# Finding the pressure at which Al2GaInN4 (I-4) reaches a target lattice parameter c

For Al2GaInN4 (I-4), the pressure giving a lattice parameter c of 8.9976 Å within 0.0080 Å is located with PBE+D3 calculations in CP2K. The accessible settings are limited to 0, 2.5, 5, 7.5 and 10 GPa.

The first run, at 10 GPa, gives 8.9202 Å. Because pressure usually shortens the lattice parameters, a value that is too low calls for 7.5 GPa. This gives 8.9583 Å. A linear estimate from the last two runs puts the target at about 4.9 GPa. The nearest setting available is 5 GPa, which gives 8.9985 Å. This lies within tolerance, so the search stops after three runs.